This workflow searches for the biaxial strain in the (001) plane that brings the volume per atom of V2W2CN3 (Pmm2) to 9.800 Å³ (tolerance 0.030 Å³). Each run is a PW91 calculation in SIESTA. Runs are possible at -1, 0, +1 and +2 % and at no other setting.

At 0 %, the initial run yields 9.722 Å³. At this point the result is too low. It is known that stretching a crystal usually gives it more volume, so the search moves to +2 %, obtaining 10.005 Å³. A linear estimate from the last two results puts the target at roughly +0.6 %, so the next run is at +1 %. It gives 9.863 Å³. No setting meets the tolerance. The target of 9.800 Å³ lies between the results for the neighbouring settings 0 % and +1 %, but neither is close enough. The nearer is +1 %, at 9.863 Å³. A straight line between the two results reaches the target at about +0.6 %.